Pressure and the maximum zone-centre phonon frequency without LO shift of GaSb (zinc blende)

The aim was to find the pressure at which the maximum zone-centre phonon frequency without LO shift of GaSb (zinc blende) reached 231 cm⁻¹, within 1 cm⁻¹. Each run was a PBEsol calculation in Quantum ESPRESSO. The calculations could be set up only at the following settings: 0, 1, 2, 3 and 4 GPa.

A first run was made at 0 GPa, giving 220 cm⁻¹. Because the first run had already used an extreme setting and its value was too low, the search could only move in one direction. The next run used 2 GPa, which gave 231 cm⁻¹. This met the target within the tolerance. In all, two runs were made.